Which of 12 crystals of two elements has a mean nearest-neighbour distance of 2.330 Å, within 0.050 Å? The mean nearest-neighbour distance is calculated for one candidate at a time, with AM05 in VASP.

The candidates and their known values of the mean atomic mass are given below.

| candidate | mean atomic mass (u) |
|---|---|
| NiS (NiAs type) | 45 |
| BeO (zinc blende) | 13 |
| V2Ga (I4/mmm) | 57 |
| LaIn2 (Imma) | 123 |
| NaI (rock salt) | 75 |
| BaO2 (Pnma) | 56 |
| Ge3C (P-3m1) | 57 |
| TiAu (CsCl type) | 122 |
| AlSb (wurtzite) | 74 |
| BSb (zinc blende) | 66 |
| AlTe (rock salt) | 77 |
| K2O (antifluorite) | 31 |

For crystals of two elements, earlier results suggest that the mean atomic mass and the mean nearest-neighbour distance tend to rise together. Candidates with a higher mean atomic mass are therefore expected to have a larger mean nearest-neighbour distance.

The search begins with NaI. Its mean nearest-neighbour distance is 3.245 Å. The result lies above the target. The next candidate therefore has a lower mean atomic mass: BeO, at 13 u, which gives 1.649 Å. A linear estimate from the last two results places the target near a mean atomic mass of 39 u. The closest remaining candidate is NiS (45 u), which yields 2.337 Å. That matches the target of 2.330 Å, so this is the crystal that was sought.